Adjusting the pressure to set the lattice parameter a of AlNi (CsCl type)

Calculations at the PBE+D2 level in Quantum ESPRESSO were used to locate the pressure at which AlNi (CsCl type) attains a lattice parameter a of 2.8415 Å, to within 0.0030 Å. Runs can be carried out only at 0, 4, 8 and 12 GPa, with no intermediate settings.

At 0 GPa, the initial run returns 2.8632 Å. So far the value is too high. It is known that pressure usually shortens the lattice parameters, and the search therefore continues with 4 GPa, for which we obtain 2.8399 Å. Since this is within the tolerance, the search is complete after two runs.